The aim was to find which of 10 crystals that contain indium had a mean nearest-neighbour distance of 2.5424 Å, within 0.0200 Å. The mean nearest-neighbour distance was calculated for one candidate at a time with PBEsol in VASP. Known values of the mean atomic mass for the candidates were as follows.

| candidate | structure | mean atomic mass (u) |
|---|---|---|
| InTl5Bi6 | I4/mmm | 199.22 |
| InAgO | P4/mmm | 79.56 |
| Sc2AlInSi4O14 | C2 | 25.82 |
| Al2Ga2In2Sb5As | Pm | 92.23 |
| InSe | wurtzite | 96.90 |
| InCoCuAg | P3m1 | 86.29 |
| In3Au2Bi | R3m | 157.90 |
| InNi2 | C2/m | 77.40 |
| AlIn5Cu3 | P3m1 | 87.97 |
| NaIn2TlC2 | P-6m2 | 80.17 |

Earlier results for crystals that contain indium showed that those with a higher mean atomic mass mostly had a larger mean nearest-neighbour distance. This trend guided the choice of candidates.

The search began with Sc2AlInSi4O14, which gave 1.7086 Å. The result lay below the target. The next candidate, Al2Ga2In2Sb5As, had a higher mean atomic mass (92.23 u) and gave 2.6263 Å. Linear estimate of the mean atomic mass at the target: about 86.16 u. Nearest remaining candidate: InCoCuAg (86.29 u). Result: 2.5743 Å. Since the value exceeded the target, NaIn2TlC2 was chosen for its lower mean atomic mass of 80.17 u. Its result was 2.5017 Å. The search, aimed at 2.5424 Å, stopped with no candidate left to try in the indicated range. The data collected and the rule guiding the search put the mean atomic mass of the wanted crystal between 80.17 u and 86.29 u. The closest value obtained was 2.5743 Å, for InCoCuAg.